I ran PBEsol in PySCF 2.15.1 to find the share of K replaced by Cs at which KLaS2 (R-3m) reaches a band gap of 2.37 eV. The tolerance was 0.01 eV. The settings available to me are 0, 33.3, 66.7 and 100 %, and nothing in between.

The first run, at 100 %, gives 2.28 eV. My first run sat at the very end of the available settings. Its value came out too low. So the search can only move in one direction. I ran 66.7 % next. The result is 2.31 eV. A straight line through the last two runs reaches the target at about 0 %. The nearest available setting is 0 %, which gives 2.37 eV. That result meets the target within the tolerance. No further runs are needed.